NaNbSO2 (P4/mmm): matching a target mean nearest-neighbour distance by varying the pressure

We searched for the pressure that gave NaNbSO2 (P4/mmm) a mean nearest-neighbour distance of 2.169 Å, within 0.004 Å. The calculations used SevenNet-0 in SevenNet. Runs were possible only at 0, 5, 10, 15 and 20 GPa.

The first run was at 0 GPa. It gave 2.257 Å.

Pressure usually brings the atoms closer together. The value so far was too high, so this fixed the side to search. We ran 10 GPa and obtained 2.212 Å.

We drew a straight line through the last two results. It hit the target near 19.6 GPa. We ran the closest setting, 20 GPa, and got 2.168 Å.

The target was 2.169 Å, and this result fell within the tolerance. The search ended.